Which of these 13 crystals that contain silicon reaches a shear modulus of 36 GPa, to within 3 GPa? Candidates were calculated one by one, SevenNet-l3i5 in SevenNet. Each candidate already has a calculated formation energy from earlier work. These are the values:

| candidate | structure | formation energy (eV/atom) |
|---|---|---|
| ZrSi2SnO8 | Immm | -2.377 |
| ScGaSi2O7 | C2 | -2.716 |
| HfNiRuSi2 | Cccm | -0.759 |
| HfTaSi | Ima2 | -0.609 |
| ZrTi3Si4 | Pmmm | -0.534 |
| MgSiAs2 | Pna2_1 | -0.317 |
| TiCo2NiSi2 | Pmn2_1 | -0.677 |
| WMo3Si8 | C2/m | -0.478 |
| Si2Ge3Sn3 | Cm | 0.072 |
| Si3Ge11Sn2 | Pm | 0.055 |
| CoNi2AuSi4 | Pm | -0.334 |
| PtSi4 | Ccce | -0.126 |
| Zr3Cu3PdSi2 | P-62m | -0.616 |

In crystals that contain silicon, the formation energy and shear modulus have mostly moved in opposite directions in earlier results: a higher formation energy, a lower shear modulus. That is used to pick the next candidate.

I started with Zr3Cu3PdSi2. Result: 49 GPa.

Too high. Moving to a higher formation energy, I ran MgSiAs2 (formation energy -0.317 eV/atom) and got 20 GPa.

Linear estimate from the last two points: formation energy about -0.482 eV/atom. Nearest candidate left: WMo3Si8 at -0.478 eV/atom. Result: 95 GPa.

Above target, so the next candidate has a higher formation energy: CoNi2AuSi4 at -0.334 eV/atom. It gives 37 GPa.

That is close enough to 36 GPa to be within the tolerance, so this crystal is the one sought.